LDA calculations in VASP 6.6.1 are used to find, among 13 films with (111) faces, one with a surface energy of 1.15 J/m². A result within 0.08 J/m² counts as a match. Candidates are calculated one by one. Earlier calculations provide these values of the mean nearest-neighbour distance:

| candidate | crystal structure | film | mean nearest-neighbour distance (Å) |
|---|---|---|---|
| W(111) | bcc | 7.4 Å | 2.5599 |
| LuIn3(111) | Cu3Au type | 7.7 Å | 3.1043 |
| Sn(111) | fcc | 8.2 Å | 3.1549 |
| Au(111) | fcc | 9.3 Å | 2.8602 |
| InPd3(111) | Cu3Au type | 9.1 Å | 2.7440 |
| YSn3(111) | Cu3Au type | 5.3 Å | 3.1763 |
| FeNi3(111) | Cu3Au type | 6.0 Å | 2.4107 |
| CoSi2(111) | fluorite | 9.2 Å | 2.2759 |
| Na2Te(111) | antifluorite | 8.2 Å | 3.0461 |
| Ni(111) | fcc | 5.9 Å | 2.4008 |
| LuMg3(111) | Cu3Au type | 13.0 Å | 3.1526 |
| AuSn2(111) | fluorite | 3.8 Å | 2.8431 |
| Ag2O(111) | Pn-3m | 10.7 Å | 2.0125 |

For films with (111) faces, the surface energy mostly falls as the mean nearest-neighbour distance rises. Earlier results show this. The choice of the next candidate follows it.

The search starts with InPd3(111). The result is 1.48 J/m². This is too high. A crystal with a larger mean nearest-neighbour distance is next: Au(111), with 2.8602 Å. It gives 1.13 J/m². This crystal is the one sought. The search ends.